I wanted the strain along [11-20] under uniaxial stress at which MgSn2Pb3Se6 (P3m1) has a volume per atom of 26.388 Å³, to within 0.020 Å³. To find it, I ran PBEsol in VASP 6.6.1. The only settings available for runs are -2, -1, 0, +1 and +2 %.

At +2 % the result is 26.588 Å³.

The result so far is too high. Since stretching a crystal usually gives it more volume, I moved to 0 %, which gives 26.400 Å³.

This meets the target of 26.388 Å³ within the tolerance, and I stopped after two runs.